Among 13 films with (010) faces, a crystal with an electron affinity of 5.10 eV within 0.10 eV is sought. The candidates are calculated one after another with TPSS in VASP. The geometries used here had been obtained beforehand by relaxation with PBEsol. Earlier calculations provide the band gap for each candidate, as summarized below.

```
candidate        crystal structure                     film  band gap (eV)
AlGa2In2P5(010)               Imm2                    7.9 Å          1.176
GeSe2(010)                    Fdd2                    9.8 Å          1.208
Al4Sb3As(010)                   Cm                    4.3 Å          1.587
TiSiN2O(010)                    Cc                    5.8 Å          2.044
Ge2TeS(010)                     Cm                   11.9 Å          0.751
Al3AsP2(010)                  Imm2                    5.9 Å          0.236
BaSn2PbS4(010)                   –  12 Å, Pb at the surface          1.876
HfTiO4(010)               P2_12_12                    5.1 Å          3.151
LaYSc2O6(010)                   Cm                    6.9 Å          2.864
Ga3InSbAs3(010)                 Cm                   10.4 Å          0.690
AlHO2(010)                    Pnma                    7.1 Å          4.185
HfO2(010)                   P2_1/c                   10.3 Å          1.965
AlBN2(010)                  Pmc2_1                   20.1 Å          2.149
```

Earlier results for films with (010) faces show that those with a larger band gap mostly have a smaller electron affinity. This trend was used to guide the choice of candidates.

A value of 3.04 eV is found for the first candidate, AlBN2(010). The result lies below the target. Accordingly, Al3AsP2(010), whose band gap of 0.236 eV is smaller, is calculated next and gives 5.15 eV. This crystal is therefore the one that was sought, and the search was concluded after two runs.